### Locating a desired transverse speed of sound among crystals that contain potassium

Among 11 crystals that contain potassium, one with a transverse speed of sound of 1.3 km/s, within 0.1 km/s, was searched for by calculating candidates one by one with PBEsol in the unnamed plane-wave code.

For each candidate, the table below lists the volume per atom from earlier calculations.

```
candidate             volume per atom (Å³)
KV2O5 (Pmmn)                         14.29
K2TaVO6 (Fm-3m)                      11.69
K2La2Si3O10 (I4/mmm)                 11.42
KSrNb2O6 (P4/mmm)                    12.81
K4I2BrCl (I4/mmm)                    33.50
KInS2 (I4/mcm)                       24.75
RbKAs2F12 (P-1)                      15.19
Rb5KF6 (C2/m)                        21.50
K3W4O12 (Im-3m)                      12.36
Cs3KTl4O4 (P1)                       26.70
Rb2KTaNb2O9 (P3m1)                   13.11
```

For crystals that contain potassium, earlier results indicate that the transverse speed of sound is mostly lower where the volume per atom is larger. This served as a guide in the search. The first candidate, K2La2Si3O10, gives a transverse speed of sound of 3.7 km/s. With the value above the target, we turned to KInS2, whose volume per atom is larger at 24.75 Å³, giving 2.0 km/s. Next, Cs3KTl4O4 was chosen for its larger volume per atom of 26.70 Å³, since the previous value was too high. It yields 1.3 km/s. This crystal is therefore the one sought, and the search ended after three runs.